Matching a desired volume per atom within crystals of space group Cm that contain selenium

A crystal with a volume per atom of 19.41 Å³, within 0.40 Å³, is sought among 10 crystals of space group Cm that contain selenium. One candidate at a time is calculated with PBE in VASP 6.6.1.

The mean atomic mass is available for all candidates and appears in the following table.

```
candidate    mean atomic mass (u)
Sn15Se17                     97.6
Be2Se                        32.3
ZnSe                         72.2
Mg3CdSe4                     62.7
Si3Bi2TeSe2                  98.5
BiAsSe                      121.0
Be3CdSe4                     56.9
ZnBe2Se3                     53.4
Zn2BeSe3                     62.8
ZnBe3Se4                     51.0
```

Earlier results are available for crystals of space group Cm that contain selenium. They show that the volume per atom mostly rises with the mean atomic mass, so a higher mean atomic mass points to a larger volume per atom. This guides the selection.

Candidate 1 is ZnSe. Its volume per atom is 23.66 Å³.

The result is above the target. A lower mean atomic mass is chosen next: ZnBe3Se4, with 51.0 u, which gives 18.92 Å³.

The last two results, joined by a straight line, point to a mean atomic mass of about 53.2 u. ZnBe2Se3 is nearest among those left (53.4 u) and gives 19.44 Å³.

The result agrees with the target of 19.41 Å³ within the tolerance. This crystal is the one looked for.